Looking among crystals that contain mercury for one with the wanted maximum zone-centre phonon frequency without LO shift

We want to find, among 14 crystals that contain mercury, one with a maximum zone-centre phonon frequency without LO shift of 204 cm⁻¹, give or take 10 cm⁻¹. I calculate the maximum zone-centre phonon frequency without LO shift with PBEsol in Quantum ESPRESSO for one candidate after the other.

The table below gives the known mean atomic mass of each candidate.

| candidate | mean atomic mass (u) |
|---|---|
| Mg2HgTe2Se (I-4m2) | 97 |
| Cd2HgS3 (P3m1) | 87 |
| ZnHgSe2 (P-4m2) | 106 |
| BeHgS2 (P3m1) | 68 |
| GaHgSbTe (R3m) | 130 |
| Mg2HgS3 (P3m1) | 58 |
| CdHgSeS (Pmm2) | 106 |
| HgZnTe2 (R3m) | 130 |
| Zn2HgSeS2 (Imm2) | 79 |
| HgPbTe2 (P6_3mc) | 166 |
| Cu2HgSiS4 (I-42m) | 61 |
| La2Hg (I4/mmm) | 159 |
| MgHgS2 (P3m1) | 72 |
| Mg3HgSe4 (P-43m) | 74 |

The choice was guided by earlier results for crystals that contain mercury, where those with a higher mean atomic mass mostly had a lower maximum zone-centre phonon frequency without LO shift. The first candidate was HgPbTe2, with a maximum zone-centre phonon frequency without LO shift of 139 cm⁻¹. Since the result is below the target, I moved to a lower mean atomic mass and took GaHgSbTe (130 u), which gave 206 cm⁻¹. That matches the target of 204 cm⁻¹ within the tolerance, so this is the crystal I was looking for. It took two runs to find it.